### Tuning the density of AuPdSn8 (C222) by biaxial strain in the (001) plane

At which biaxial strain in the (001) plane does the density of AuPdSn8 (C222) reach 8.160 g/cm³, within 0.010 g/cm³? Calculations with PET-OMat-S in UPET answer this. Runs are available only at -0.75, 0, +0.75 and +1.5 %.

The search starts at 0 %, which gives 8.095 g/cm³.
So far the value was too low. The next setting, −0.75 %, lies on the side indicated by the fact that stretching a crystal usually lowers its density. Its result was 8.165 g/cm³.
This meets the target of 8.160 g/cm³ within the tolerance, and the search stops after two runs.
Exactly 8.160 g/cm³ would follow at about −0.696 %, by interpolation between the runs.